Calculations with PET-OMat-S+D3(BJ) in UPET 0.3.1 search 10 crystals that contain aluminium for a shear modulus of 20.1 GPa, within 1.0 GPa. One candidate is calculated at a time.

For each candidate, the mean nearest-neighbour distance was calculated earlier. These values appear below.

```
candidate       structure  mean nearest-neighbour distance (Å)
Al2Ga2InP5            R3m                                 2.37
AlGa3Cd2Se8            C2                                 2.46
Al3Ga2InP6             Pm                                 2.37
AlIn4Sb3As2           R3m                                 2.68
Al3In5Sb4As2P2         Cm                                 2.55
Al2In2Se3S           P3m1                                 2.53
Al5Sb3Te3            Pmm2                                 2.62
AlAgHg2Te4          I-42m                                 2.70
Al3CuP2Se2          P-4m2                                 2.37
Al3Ga2InSb6            Pm                                 2.67
```

Earlier results for crystals that contain aluminium show that those with a larger mean nearest-neighbour distance mostly have a lower shear modulus. This trend guided the choice of candidates.

The search starts with AlAgHg2Te4. The result is 13.9 GPa. The result is below the target. So the next candidate has a smaller mean nearest-neighbour distance: Al5Sb3Te3, at 2.62 Å. It gives 21.8 GPa. The last two results define a straight line. It reaches the target near a mean nearest-neighbour distance of 2.64 Å. Al3Ga2InSb6, with 2.67 Å, is closest. It yields 26.4 GPa. The result for Al3Ga2InSb6 goes against the rule of thumb. It lies further from the target. Factors other than the mean nearest-neighbour distance matter as well. The search goes on. As the value exceeds the target, the next candidate is chosen with a larger mean nearest-neighbour distance. This is AlIn4Sb3As2 (2.68 Å), which yields 21.0 GPa. This crystal is therefore the one sought.